This brief searches 12 crystals that contain germanium for one whose effective electron mass is 0.402 mₑ, to within 0.010 mₑ. Each candidate is calculated in turn with WC, using FLEUR. These calculations start from structures that had already been relaxed with PBE. Below, the minimum direct gap of each candidate is given as found in earlier calculations.

<table>
<tr><th>candidate</th><th>minimum direct gap (eV)</th></tr>
<tr><td>Sr2HfGeO6 (Fm-3m)</td><td>4.053</td></tr>
<tr><td>Ge2PbTe3 (P-3m1)</td><td>0.542</td></tr>
<tr><td>GeSn3O8 (Cmmm)</td><td>0.525</td></tr>
<tr><td>CaGaGeH (P3m1)</td><td>0.657</td></tr>
<tr><td>ZrTiGe2O6 (Fm-3m)</td><td>1.595</td></tr>
<tr><td>GePb2SeS2 (P3m1)</td><td>0.428</td></tr>
<tr><td>Si3GeO8 (Cmmm)</td><td>3.502</td></tr>
<tr><td>TiGeO3 (cubic perovskite)</td><td>2.086</td></tr>
<tr><td>TiGeO4 (Pmmm)</td><td>1.247</td></tr>
<tr><td>Ge3SnO8 (Cmmm)</td><td>0.767</td></tr>
<tr><td>ZnGeN2 (R-3m)</td><td>0.879</td></tr>
<tr><td>ZrGeO4 (Cmmm)</td><td>1.220</td></tr>
</table>

Earlier results for crystals that contain germanium show that those with a larger minimum direct gap mostly have a larger effective electron mass. This guides the choice of candidates.

1. Calculating ZrGeO4 first gives an effective electron mass of 0.347 mₑ.
2. Since the value is too low, we turn to ZrTiGe2O6, with a larger minimum direct gap of 1.595 eV. The result is 0.277 mₑ.
3. The result for ZrTiGe2O6 moved away from the target, against the rule of thumb, so the minimum direct gap does not account for everything. The search goes on. To bring the value up, the search moves to a larger minimum direct gap. With 2.086 eV, TiGeO3 is chosen, and it gives 0.277 mₑ.
4. Too low. A larger minimum direct gap should help, so Si3GeO8 (3.502 eV) comes next and yields 0.402 mₑ.

This is the crystal that was sought, and no further candidates need to be checked.